Search for a target maximum zone-centre phonon frequency without LO shift among crystals that contain calcium

Among 11 crystals that contain calcium, one with a maximum zone-centre phonon frequency without LO shift of 387 cm⁻¹ within 20 cm⁻¹ is sought. Candidates are calculated one after another using PET-MAD-S 1.6 in UPET 0.3.1.

Values of bulk modulus for the candidates, obtained in earlier calculations, are collected in the table below.

| candidate | bulk modulus (GPa) |
|---|---|
| CaAlAs (P3m1) | 50 |
| CaWSe4 (I4_1/a) | 38 |
| CaLiMg2 (P4/mmm) | 24 |
| SrCaPCl (P4/mmm) | 44 |
| Rb2CaZnF6 (P4/mmm) | 63 |
| CaCdF4 (Pmmn) | 97 |
| Ca3SbCl3 (Pm-3m) | 34 |
| CaPbF4 (P2_1/m) | 53 |
| CaScAgN2 (R3m) | 86 |
| Ca3Hf3Si2C2 (P-4m2) | 97 |
| CaScSiH (P-6m2) | 58 |

The choice of candidates rests on a trend seen in earlier results for crystals that contain calcium, where a higher bulk modulus mostly comes with a higher maximum zone-centre phonon frequency without LO shift.

Calculated first, Ca3SbCl3 has a maximum zone-centre phonon frequency without LO shift of 260 cm⁻¹.

This is too low, so a crystal with a higher bulk modulus is taken next: CaAlAs, whose bulk modulus is 50 GPa. It gives 303 cm⁻¹.

Joining the two latest results by a straight line gives a bulk modulus of roughly 81 GPa for the target. Among those left, CaScAgN2 (86 GPa) is nearest, and its result is 496 cm⁻¹.

By a linear estimate, the target corresponds to a bulk modulus of about 66 GPa. Rb2CaZnF6, whose bulk modulus of 63 GPa is nearest among the remaining candidates, yields 490 cm⁻¹.

A result above the target calls for a crystal with a lower bulk modulus. The next candidate, CaPbF4 (53 GPa), gives 373 cm⁻¹.

This crystal thus meets the target of 387 cm⁻¹ within the tolerance and ends the search after five runs.